This search goes through 13 crystals of the Cu3Au type to find one whose lattice parameter a is 3.85 Å, within 0.03 Å. Candidates are run one at a time with PET-OMat-S in UPET. The table below lists the mean atomic mass of each candidate, which is already known.

```
candidate  mean atomic mass (u)
InPt3                    175.01
InFe3                     70.59
CoCu3                     62.39
V3Zn                      54.55
Be3Ni                     21.43
LaPd3                    114.54
Ru3W                     121.76
Pt3Pb                    198.11
LaTl3                    188.01
NiRu3                     90.48
YAl3                      42.46
Pt3Rh                    172.04
CoNi3                     58.75
```

For crystals of the Cu3Au type, earlier results suggest that the lattice parameter a is mostly larger when the mean atomic mass is higher. The choice of candidates follows this trend.

Our first calculation, for Pt3Pb, gives a lattice parameter a of 4.13 Å.

Since the value is too high, we pick Pt3Rh, whose mean atomic mass is lower at 172.04 u. The calculation gives 3.93 Å.

Too high, so we choose a lower mean atomic mass. The next candidate is Ru3W (121.76 u), which gives 3.86 Å.

This is the crystal the search was looking for.